We sought which of 10 crystals that contain silicon has a band gap of 2.723 eV, within 0.200 eV, calculating the band gap one candidate at a time with PBE in ABINIT 10.8.3. All calculations were carried out on structures that had been relaxed beforehand using PBEsol.

The following table lists the mean atomic mass, already known, for each of the candidates.

| candidate | structure | mean atomic mass (u) |
|---|---|---|
| W5Si3 | I4/mcm | 125 |
| MgSi2 | R-3m | 27 |
| HfSi3O8 | Cmmm | 33 |
| SrSi2 | R-3m | 48 |
| Sc2Si2O7 | C2/m | 23 |
| SiO2 | P6_222 | 20 |
| SiO2 | Ima2 | 20 |
| HfSi2GeO8 | Imm2 | 36 |
| VRuSi | half-Heusler | 60 |
| BaSiN2 | Cmce | 48 |

For crystals that contain silicon, earlier results indicate that the band gap is mostly smaller where the mean atomic mass is higher. We use this to guide the choice.

The search starts with VRuSi, which yields a band gap of 0.000 eV.

Being too low, this led us to a candidate with a lower mean atomic mass, namely Sc2Si2O7 (23 u), for which the calculation gives 4.467 eV.

On a linear estimate from the two most recent results, the target corresponds to a mean atomic mass near 37 u. The closest remaining candidate is HfSi2GeO8, at 36 u. Its result is 2.860 eV.

With this result, the search has found the crystal it was looking for, after three runs.